Which of the crystals that contain tellurium has the effective hole mass we want?

Among 11 crystals that contain tellurium, we want one whose effective hole mass comes to 0.17 mₑ, within 0.02 mₑ. The calculations use LDA in GPAW, one candidate at a time. Here is the band gap for each candidate, as found in earlier calculations:

| candidate | band gap (eV) |
|---|---|
| ZnCd3TeSe2S (Cm) | 0.51 |
| Al3CuAs2Te2 (P-4m2) | 0.74 |
| Rb2Te (P6_3/mmc) | 1.44 |
| MgCd2Te2S (I-4m2) | 1.07 |
| LiGaTe2 (I-42d) | 1.64 |
| CuBTe2 (I-42d) | 1.05 |
| CdPbTe2 (P3m1) | 0.51 |
| BaSrTe2O6 (Pm) | 1.91 |
| MgZn2Te3 (P3m1) | 1.37 |
| KLaTe2 (R-3m) | 1.43 |
| KTlTeCl6 (F-43m) | 2.12 |

We can use a trend seen in earlier results for crystals that contain tellurium. Those with a larger band gap mostly have a larger effective hole mass, which tells us where to look.

We start with Rb2Te. Its effective hole mass comes out as 0.42 mₑ.

We are above the target, which points to a smaller band gap. The next candidate is MgCd2Te2S, with a band gap of 1.07 eV, and it gives 0.26 mₑ.

A straight line through the last two results puts the target at a band gap of about 0.86 eV. Of the crystals left, Al3CuAs2Te2 comes nearest, with 0.74 eV, and it gives 0.26 mₑ.

That is too high, so next we try a crystal with a smaller band gap: ZnCd3TeSe2S, whose band gap is 0.51 eV. It gives 0.16 mₑ.

This is the one we were after, with the target of 0.17 mₑ met, and the search ends after four runs.